### Locating the strain along [1-100] under uniaxial stress at which Sr2H3I (P-3m1) attains a target transverse strain

This search seeks the strain along [1-100] under uniaxial stress for which Sr2H3I (P-3m1) has a transverse strain of 0.55 %, with a tolerance of 0.05 %. Each run is a PBE calculation performed in CP2K. Calculations are available only at the following settings: -2, -1, +1 and +2 %.

Starting at -1 %, one obtains 0.27 %.

So far the value is too low. It is known that a crystal that is stretched in one direction usually shrinks across it. The search therefore moves to -2 %, and the result is 0.55 %.

The target of 0.55 % is thereby met within the tolerance, and the search stops here.